This section searches 10 crystals that contain phosphorus for a Young's modulus of 407.84 GPa, within 4.00 GPa. Each candidate is calculated in turn with PET-OMat-S in UPET 0.3.1.

The table shows the volume per atom for each candidate. These values were obtained in earlier calculations.

| candidate | structure | volume per atom (Å³) |
|---|---|---|
| Al5As3P2 | Cm | 22.4 |
| Al2B2AsP3 | Amm2 | 16.6 |
| Ga2SbAsP2 | Imm2 | 23.7 |
| In6SbP5 | P3m1 | 28.0 |
| Al4AsP2N | Pm | 18.5 |
| AlB4PN4 | R3m | 8.0 |
| GdTaP2Cl2 | R-3m | 22.2 |
| In6SbAs4P | P3m1 | 30.2 |
| Fe6As2P | P-6 | 12.0 |
| Ag3PbP7 | P2_1/m | 22.0 |

The choice of candidates is guided by earlier results. For crystals that contain phosphorus, those with a larger volume per atom mostly have a lower Young's modulus.

The first run is for In6SbAs4P. It gives 60.72 GPa.

Too low a value calls for a smaller volume per atom. The next candidate is AlB4PN4, at 8.0 Å³. The result is 405.63 GPa.

The result for AlB4PN4 is 405.63 GPa. This meets the target.